## Finding the biaxial strain in the (0001) plane that gives TiAs (P6_3/mmc) a target volume per atom

For TiAs (P6_3/mmc), we search for the biaxial strain in the (0001) plane that gives a volume per atom of 17.26 Å³ within 0.04 Å³, using PBE in GPAW 26.7.0. A run is possible at -2, -1, 0, +1 and +2 %, and at no setting in between or beyond.

The search begins at +1 %, which gives 17.64 Å³.

So far the result is too high. Because stretching a crystal usually gives it more volume, the next run uses 0 % and obtains 17.45 Å³.

The last two runs, joined by a straight line, point to about −1.0 %. The closest available setting, −1 %, gives 17.26 Å³.

This value falls within the tolerance of the target, so the search ends here after three runs.